Pressure and the lattice thermal conductivity at 300 K of GaAs (zinc blende)

Search log for GaAs (zinc blende): which pressure gives a lattice thermal conductivity at 300 K of 33.02 W/(m K), with a tolerance of 0.20 W/(m K)? Each point is a PET-OMAD-S calculation in UPET 0.3.1. Available settings for the runs: 0, 1, 2 and 3 GPa, and no others.

First run at 0 GPa: 31.78 W/(m K).

Since the opening run already used the extreme setting and fell short, the search can only move one way from here. Running 2 GPa next: 34.43 W/(m K).

Fitting a straight line to the last pair of runs points to about 0.9 GPa. At 1 GPa, the nearest setting on offer, the result is 33.10 W/(m K).

That is within tolerance, so the search stops here.